Among 11 crystals of space group I-4, a crystal with a bulk modulus of 98 GPa, within 6 GPa, was sought. Candidates were calculated one after another using PET-MAD-S 1.6 in UPET 0.3.1. For each candidate, mean nearest-neighbour distance was available from earlier calculations and is shown here.

| candidate | mean nearest-neighbour distance (Å) |
|---|---|
| AlGaAg2Te4 | 2.68 |
| HfSi4C5 | 1.91 |
| Al4GaSb5 | 2.67 |
| AlGaAg2S4 | 2.34 |
| GeSn5N8 | 1.97 |
| NaInW2O8 | 1.88 |
| AlGaAg2Se4 | 2.47 |
| HfSi4GeN8 | 1.76 |
| AlInAg2Te4 | 2.70 |
| AlGa4Bi5 | 2.75 |
| CaMgInAgSe4 | 2.62 |

For crystals of space group I-4, earlier results indicated that bulk modulus mostly fell as mean nearest-neighbour distance rose, with a larger mean nearest-neighbour distance giving a lower bulk modulus. Candidates were chosen accordingly.

CaMgInAgSe4 was calculated first and gave 43 GPa.

Being too low, the value called for a crystal with a smaller mean nearest-neighbour distance. AlGaAg2S4, at 2.34 Å, was chosen and gave 63 GPa.

The last two results, joined by a straight line, suggested a mean nearest-neighbour distance of about 1.85 Å. The next run was therefore for NaInW2O8, at 1.88 Å, and gave 98 GPa.

Its result lay close enough to the target of 98 GPa, so this was the crystal that was looked for.